## Which biaxial strain in the (001) plane brings Be2SiSnP4 (I-4) to the wanted mean nearest-neighbour distance?

This report tracks a search: we vary the biaxial strain in the (001) plane for Be2SiSnP4 (I-4) until its mean nearest-neighbour distance reaches 2.2407 Å within 0.0010 Å, calculating with PBEsol in VASP 6.6.1. We restrict the search to 0, +1, +2 and +3 %, since the setup allows runs at these settings only.

At 0 %, the first calculation yields 2.2149 Å. The current value is too low, and stretching a crystal usually moves its atoms apart. The next run therefore uses +2 % and returns 2.2323 Å. A straight line through the last two runs reaches the target at about +3.0 %. The nearest available setting is +3 %, and it gives 2.2411 Å. This is within the tolerance, so the search ends.